### Screening crystals of three elements for one particular minimum direct gap

Which of 9 crystals of three elements has a minimum direct gap of 4.69 eV, within 0.20 eV? The minimum direct gap is calculated with HSE06 in the unnamed plane-wave code, one candidate at a time. A separate method, PBEsol, was used to relax the structures first.

For every candidate, the mean atomic mass is already known:

| candidate | mean atomic mass (u) |
|---|---|
| BiVO4 (P4/nbm) | 53.99 |
| Ru2SiGe (P2_1) | 75.71 |
| Y2Ti2O7 (Fd-3m) | 35.05 |
| Sc5AlN6 (C2/m) | 27.98 |
| ZrTiO4 (C2/m) | 33.85 |
| MgZnO2 (C2/m) | 30.42 |
| Si4GeSn3 (Cm) | 67.64 |
| BaTiO3 (cubic perovskite) | 46.64 |
| LiAlO2 (R-3m) | 16.48 |

In earlier results for crystals of three elements, those with a higher mean atomic mass mostly had a smaller minimum direct gap. This rule shapes which candidate comes next.

The first calculation is for Si4GeSn3. It yields 0.62 eV. That is too low, so the next candidate should have a lower mean atomic mass. The choice is ZrTiO4, whose mean atomic mass is 33.85 u. It gives 4.62 eV. This crystal is the one the search was looking for.